Using PBEsol+D3 in GPAW 26.7.0, candidates from 9 crystals with the wurtzite structure are calculated one after the other until one has a density within 0.1 g/cm³ of 3.5 g/cm³. Below, each candidate with its mean atomic mass, which is known beforehand.

```
candidate  mean atomic mass (u)
GaN                          42
SiC                          20
CdSe                         96
ZnO                          41
MgS                          28
CdS                          72
InP                          73
BN                           12
ZnS                          49
```

Previous data on crystals with the wurtzite structure link a higher mean atomic mass to a higher density in most cases, and that steers which candidate comes next. The search starts with InP, whose density comes out at 4.9 g/cm³. Too high. Next is ZnO, which has a lower mean atomic mass (41 u), giving 5.8 g/cm³. This goes the wrong way, with ZnO further from the target than the previous candidate. More than mean atomic mass matters here, and the search carries on. With the value too high, BN comes next for its lower mean atomic mass of 12 u, and it gives 3.5 g/cm³. Close enough to 3.5 g/cm³. This crystal is the one, found after three runs.